We wish to know the share of Si replaced by C at which the Debye temperature of Si (diamond) comes to 1911 K, give or take 200 K. Calculations with revPBE, carried out in ABINIT, will settle the question. Only the settings 0, 62.5, 75 and 100 % can be computed. Intermediate values are not available.

We begin at 100 % and obtain 2218 K.

The opening run, at an extreme setting, gave too high a value. That leaves settings on a single side. Next is 62.5 %, with a result of 1271 K.

Since the target falls between the values found at 62.5 % and 100 %, we try 75 %, which sits between them, and obtain 1441 K.

Between 75 % and 100 % there are no further settings, and although their results straddle 1911 K, neither is close enough. We report 100 % as the closest, at 2218 K. Drawing a straight line between the two results, the target would be met at about 90 %.

For reference, the following table gathers every run made in this exercise, in the order performed.

| share replaced (%) | elastic Debye temperature (K) |
|---|---|
| 100 | 2218 |
| 62.5 | 1271 |
| 75 | 1441 |